We have been determining, by calculation with optB88-vdW in CP2K, which pressure gives Ti2AlCu (Cmmm) a lattice parameter a of 5.31 Å to within 0.01 Å. Our runs are restricted to 0, 2, 4 and 6 GPa, which means any answer must come from among these points.

The first run, at 0 GPa, gave 5.38 Å. The value obtained so far was too high, and since pressure usually shortens the lattice parameters, the search moved to 4 GPa, which gave 5.31 Å. That is close enough to the target of 5.31 Å, and no further runs were needed.